Among 9 films with (100) faces that contain oxygen, a crystal with an ionisation energy of 4.586 eV, within 0.100 eV, was sought. Candidates were calculated one after another using HSE06 in VASP 6.6.1. All structures used here had been relaxed beforehand with r2SCAN. For each candidate, band gap was available from earlier calculations and is shown here.

```
candidate       crystal structure    film  band gap (eV)
Sc2O3(100)                   C2/m  22.5 Å           5.49
ThSeO(100)                 P4/nmm  10.0 Å           2.32
LaCuSeO(100)               P4/nmm   4.0 Å           2.08
ThSiO4(100)              I4_1/amd  10.7 Å           5.90
PbHBrO(100)                  Pnma  10.9 Å           3.82
WO3(100)                   P4/ncc   5.2 Å           4.28
ScTaO4(100)                 I-4m2   3.9 Å           5.81
CuBiSeO(100)               P4/nmm   9.7 Å           0.71
Sr2ZrTiO6(100)               I4/m   8.4 Å           4.49
```

For films with (100) faces that contain oxygen, earlier results indicated that ionisation energy mostly rose with band gap, with a larger band gap giving a higher ionisation energy. Candidates were chosen accordingly.

ThSeO(100) was calculated first and gave 4.764 eV. Since the last result exceeded the target, LaCuSeO(100) was tried next, as its band gap of 2.08 eV was smaller. It gave 4.557 eV. The tolerance was met with this crystal, and the search ended.